# Which of the crystals of space group Cmmm has the wanted formation energy

The question was which of 9 crystals of space group Cmmm had a formation energy of −2.25 eV/atom, within 0.09 eV/atom. We calculated the formation energy one candidate at a time, with PBEsol in VASP 6.6.1. We already had the mean atomic mass of all candidates. Here it is.

| candidate | mean atomic mass (u) |
|---|---|
| Zn4SeS3 | 54.6 |
| CdCo6Cu2Si3 | 56.4 |
| AlIn3Ni2 | 81.5 |
| VRe3 | 152.4 |
| ZrSiO4 | 30.6 |
| GeSn3O8 | 46.4 |
| Co2NiPd | 70.7 |
| Mn3CoIr2Ge6 | 87.0 |
| SrLa | 113.3 |

The choice followed earlier results for crystals of space group Cmmm. In these, the formation energy was mostly higher where the mean atomic mass was higher.

The search began with VRe3, which gave 0.03 eV/atom. This was too high. We picked AlIn3Ni2, with a lower mean atomic mass of 81.5 u. The result was −0.20 eV/atom. Above the target. A crystal with a lower mean atomic mass was needed. We took GeSn3O8 (46.4 u), which gave −1.75 eV/atom. A straight line through the last two results put the target at a mean atomic mass of about 35.1 u. Of the crystals left, ZrSiO4 came nearest, with 30.6 u. It gave −2.97 eV/atom. The search ended without a match. The results so far and the search rule put the wanted mean atomic mass between 30.6 u and 46.4 u. No untried candidate lay in that range. The closest result was that of GeSn3O8, at −1.75 eV/atom.